### Adjusting share of Pt replaced by Sb to reach a set lattice parameter c for PtTeSe (P3m1)

Question: at which share of Pt replaced by Sb does the lattice parameter c of PtTeSe (P3m1) reach 5.1169 Å, within 0.0090 Å? Answered by calculations with PBEsol in VASP. Runs can be set up at 0, 11.11, 16.67 and 25 %. Intermediate settings are not possible.

At 16.67 % the first run gives 5.1000 Å. Below target. To find the direction, a second run at 25 %: 5.1213 Å. The target was 5.1169 Å, and this result is within tolerance. Done. Interpolation between runs puts exactly 5.1169 Å at about 23.28 %.